For FeCo8 (I4/mmm), the task is to tune the thickness of a film with (100) faces until the density of states near the Fermi level is 0.82 states/eV per atom, within 0.01 states/eV per atom. Each setting is calculated with r2SCAN in VASP. We did not relax the structures with the same method. They had been relaxed with PBEsol before these calculations. The calculations can be done at 3.7, 7.4, 11.1 and 14.8 Å and at no other settings.

A first run at 7.4 Å yields 0.94 states/eV per atom.
That is too high, and one run does not tell us which way to go, so we made a second run at 14.8 Å. It gives 0.82 states/eV per atom.
This result is inside the tolerance, so the search is complete.